The task is to find a density of 9.04 g/cm³, within 0.20 g/cm³, among 9 crystals with the cubic perovskite structure that contain oxygen. Candidates are calculated one at a time using PBEsol in GPAW. The known mean atomic mass of all candidates is listed in the following table.

```
candidate  mean atomic mass (u)
NaTiO3                     23.8
FePbO3                     62.2
KAlO3                      22.8
SrFeO3                     38.3
SrNbO3                     45.7
BaPbO3                     78.5
NaAlO3                     19.6
HfPbO3                     86.7
PbZrO3                     69.3
```

For crystals with the cubic perovskite structure that contain oxygen, earlier results link a higher mean atomic mass to a higher density in most cases. Candidates are picked with this in mind.

Starting with NaAlO3, we obtain 3.18 g/cm³. This is too low, so the next candidate has a higher mean atomic mass: BaPbO3, with 78.5 u. It gives 8.33 g/cm³. The straight line through the last two results reaches the target at a mean atomic mass of about 86.6 u. Next is HfPbO3, whose mean atomic mass of 86.7 u is nearest, and the result is 10.28 g/cm³. The search ends without a match. From the results so far and the rule that guided the search, the wanted crystal should have a mean atomic mass between 78.5 u and 86.7 u, but none of the untried candidates lies in that range. The closest result was that of BaPbO3, at 8.33 g/cm³.